Target: a shear modulus of 32 GPa, give or take 5 GPa. Candidates: 10 crystals with the rock-salt structure. Method: SevenNet-l3i5 in SevenNet, one crystal per run.

Here is the volume per atom of each candidate, known from earlier calculations:

| candidate | volume per atom (Å³) |
|---|---|
| YN | 14.90 |
| ErS | 20.41 |
| HfC | 12.57 |
| SnTe | 32.96 |
| NaCl | 23.04 |
| ZnO | 10.20 |
| LaN | 18.69 |
| ScN | 11.47 |
| YS | 21.26 |
| CdO | 13.71 |

The choice is guided by earlier results for crystals with the rock-salt structure, in which a larger volume per atom mostly meant a lower shear modulus.

The first crystal calculated is YN. Result: 106 GPa. Since that is too high, we pick a crystal with a larger volume per atom, namely NaCl at 23.04 Å³. It gives 14 GPa. A linear estimate puts the required volume per atom at about 21.45 Å³. Among the remaining crystals YS, at 21.26 Å³, is nearest. Its result is 30 GPa. This crystal meets the condition, and the search ends here.